The task is to find which of 13 crystals of three elements has a volume per atom of 16.4 Å³, within 0.5 Å³. Single-candidate runs with SevenNet-0 in SevenNet 0.13.0 are used.

The following table gives the mean atomic mass, known beforehand, for every candidate.

\begin{tabular}{lr}
\hline
candidate & mean atomic mass (u) \\
\hline
AlNi4As3 (P-6m2) & 60.8 \\
TiNbCo4 (Pmma) & 62.8 \\
ZnCuO2 (I-42d) & 40.2 \\
TiNiSn (half-Heusler) & 75.1 \\
HfTiSi2 (Pmn2\_1) & 70.6 \\
Ga2Ni2N (P4/mmm) & 54.2 \\
NiIr3Si4 (Pm) & 93.5 \\
TaCdO3 (cubic perovskite) & 68.3 \\
TaAl2Ru (I-4m2) & 84.0 \\
Al4Co3Ru (P4/mmm) & 48.2 \\
HgSbSe2 (R-3m) & 120.1 \\
Zn2TeS (P3m1) & 72.6 \\
AlBiO3 (R-3) & 56.8 \\
\hline
\end{tabular}

In earlier results for crystals of three elements, mean atomic mass and volume per atom mostly rise together, with a higher mean atomic mass corresponding to a larger volume per atom. Candidates are chosen accordingly. The search begins with Zn2TeS, for which the calculated volume per atom is 24.8 Å³. The result is too high. ZnCuO2, with a lower mean atomic mass of 40.2 u, follows and gives 12.1 Å³. This is too low, so a crystal with a higher mean atomic mass is next: AlNi4As3, with a mean atomic mass of 60.8 u. It gives 14.3 Å³. Below target, so the next choice is HfTiSi2, with a higher mean atomic mass of 70.6 u. It yields 16.1 Å³. With a deviation from 16.4 Å³ inside the tolerance, this crystal is the one sought.